### Identifying a crystal with a specified longitudinal speed of sound among crystals that contain carbon

A search was undertaken among 9 crystals that contain carbon for a longitudinal speed of sound of 5.148 km/s, within 0.100 km/s. Candidates are treated individually, with PET-OMat-S in UPET. For all candidates the mean atomic mass is available in advance. The values are as follows.

```
candidate,structure,mean atomic mass (u)
Ge3C,Cm,57.48
Ta2VC3,P-3m1,74.81
TiNbMoC2,R3m,52.15
TiTaSiC,R3m,67.23
ScIn3C3,P-6m2,60.78
GePb5C4,Imm2,115.67
Ge5C3,P3m1,49.90
Ti4WCN4,P3m1,44.33
Hf3Ti3Al6C10,P-3m1,43.69
```

The choice among the candidates draws on earlier results for crystals that contain carbon, in which those with a higher mean atomic mass mostly have a lower longitudinal speed of sound.

The search started from Ti4WCN4, for which the calculated longitudinal speed of sound is 7.994 km/s. As the value is too high, the search moved to a higher mean atomic mass, taking Ta2VC3 (74.81 u). The outcome was 6.819 km/s. The result lies above the target. Accordingly, GePb5C4 was selected, whose mean atomic mass of 115.67 u is higher. Its calculation yielded 3.707 km/s. The search now ends without a result. According to the results so far and the rule that directed the search, a mean atomic mass between 74.81 u and 115.67 u would be needed. None of the candidates not yet tried has a value in that range. The closest result belongs to GePb5C4, with 3.707 km/s.